The question taken up next concerns Sc2AlN3 (P-3m1): which strain along [0001] under uniaxial stress gives it a mean nearest-neighbour distance of 2.1793 Å, to within 0.0007 Å? It is settled by calculations with PBE in GPAW. Calculations are available at -1.6, -0.8, 0, +0.8 and +1.6 % and at no other settings.

The search opens with a run at 0 %, which gives 2.1713 Å. With the current result too low, the next step follows from the fact that stretching a crystal usually moves its atoms apart. That step is +0.8 %, and its value is 2.1751 Å. According to a straight line through the two most recent results, the target lies at about +1.68 %. Since the nearest setting available is +1.6 %, the next run is made there and gives 2.1790 Å. That is close enough to the target of 2.1793 Å, so no further run is needed.

Gathered here, in the order of their execution, are all the runs described in this section.

| strain (%) | mean nearest-neighbour distance (Å) |
|---|---|
| 0 | 2.1713 |
| 0.8 | 2.1751 |
| 1.6 | 2.1790 |